# Locating a target ionisation energy within films with (0001) faces

From a set of 13 films with (0001) faces, a crystal with an ionisation energy of 9.25 eV, within 0.20 eV, is to be found by successive PBE calculations with CP2K.

Below, the candidates are given with the band gap known from earlier calculations.

```
candidate       crystal structure                    film  band gap (eV)
Al2O3(0001)                  R-3c                  10.8 Å          4.952
MgTiO3(0001)                  R-3                   9.4 Å          2.437
La2O3(0001)                 P-3m1                  18.1 Å          3.948
CO2(0001)                  P3_121                   6.1 Å          5.066
MgSiO3(0001)                  R-3                   9.1 Å          4.306
Si(0001)                 P6_3/mmc         9.5 Å, H-capped          1.126
YAl2GaO6(0001)                  –   9 Å, Y at the surface          1.473
In2Rh4S9(0001)                  –  8 Å, In at the surface          1.016
Si3N4(0001)                P6_3/m                   5.8 Å          2.418
AlN(0001)                P6_3/mmc                  18.8 Å          3.379
Li3Bi(0001)              P6_3/mmc                   8.5 Å          1.012
Rh2O3(0001)                  R-3c                  14.0 Å          0.446
Na3P(0001)               P6_3/mmc                  13.3 Å          0.462
```

The choice of candidates is guided by earlier results for films with (0001) faces, in which those with a larger band gap mostly show a higher ionisation energy.

A value of 5.20 eV is obtained for In2Rh4S9(0001), the first candidate. A larger band gap is sought next because the value is too low, and CO2(0001), with a band gap of 5.066 eV, gives 9.29 eV. CO2(0001) gives 9.29 eV and thus meets the target, so no further candidates are calculated after two runs.